For TaAl (P4/mmm), we search for the strain along [001] under uniaxial stress that gives a mean nearest-neighbour distance of 2.815 Å within 0.001 Å, calculating each setting with PBEsol in GPAW 26.7.0. Keep in mind that calculations are available only at -1, 0, +1 and +2 %, so the answer has to be one of these settings.

We start at 0 % and obtain 2.806 Å. Since the result lies below the target and a single run shows no trend, we add a run at -1 %. It gives 2.815 Å. This meets the target of 2.815 Å within the tolerance, so no further runs are needed.